The volume per atom of Ti2WSnS8 (C2/m) is to reach 20.49 Å³, within 0.03 Å³, by choice of the strain along [001] under uniaxial stress. Runs use PET-MAD-S 1.6 in UPET 0.3.1. No settings other than -2, -1, 0, +1 and +2 % are available for runs.

Starting at +1 % gives 20.84 Å³. The value so far is too high. Since stretching a crystal usually gives it more volume, the next run uses -1 %, which gives 20.40 Å³. The target lies between the results at -1 % and +1 %, so 0 % is next. It gives 20.49 Å³. The result is within the tolerance, and the search stops.